On the share of Fe replaced by Mn required for a prescribed lattice parameter a of FeSi (P2_13)

This study seeks the share of Fe replaced by Mn that brings the lattice parameter a of FeSi (P2_13) to 4.4082 Å, within 0.0007 Å, by means of PET-OMat-S+D3(BJ) calculations with UPET. The set of settings at which runs were possible comprises 0, 6.25, 12.5 and 25 % and no others.

At 6.25 %, the first result is 4.4038 Å.

Because the value is too low and one run alone does not reveal which way to proceed, a second calculation at 12.5 % is carried out. It returns 4.4079 Å. The result agrees with the target of 4.4082 Å within the tolerance, which concludes the search.